The question is which of 13 crystals that contain aluminium has a minimum direct gap of 3.3 eV, within 0.2 eV. I calculated the minimum direct gap for one candidate at a time, with GLLB-SC in GPAW. Before these calculations, the structures were relaxed with LDA. For all candidates, the mean atomic mass is known beforehand:

| candidate | structure | mean atomic mass (u) |
|---|---|---|
| AlB5N6 | Cm | 13.76 |
| ScAlN2 | P-6m2 | 24.99 |
| ScAl5N6 | R3 | 21.99 |
| AlInCu2O4 | C2/m | 41.61 |
| Al5InSb6 | P31m | 81.69 |
| Sc8AlInN10 | P2/m | 32.08 |
| Al3AsP2 | Imm2 | 36.30 |
| GaAlP2 | P3m1 | 39.66 |
| Al2GaP3 | P3m1 | 36.10 |
| YAlGa2N4 | Pm | 38.92 |
| Al2InBAs4 | Pm | 59.91 |
| Al2AsP | P-4m2 | 39.96 |
| GaAlN2 | Pmc2_1 | 31.18 |

Earlier results for crystals that contain aluminium show that those with a higher mean atomic mass mostly have a smaller minimum direct gap. I used that to choose among the candidates. AlInCu2O4 came first. Its minimum direct gap is 2.7 eV. Too low, so I picked Al3AsP2, whose mean atomic mass is lower at 36.30 u. Its result is 2.6 eV. With Al3AsP2, the rule of thumb failed. Other factors besides mean atomic mass matter here. Since the value is below the target, we move to a lower mean atomic mass and take GaAlN2, whose mean atomic mass is 31.18 u. The result is 5.0 eV. The last two results, on a straight line, reach the target at a mean atomic mass near 34.81 u. Among the candidates left, Al2GaP3 is nearest with 36.10 u. It comes out at 3.4 eV. That matches the target of 3.3 eV. The search ends with this crystal, after four runs.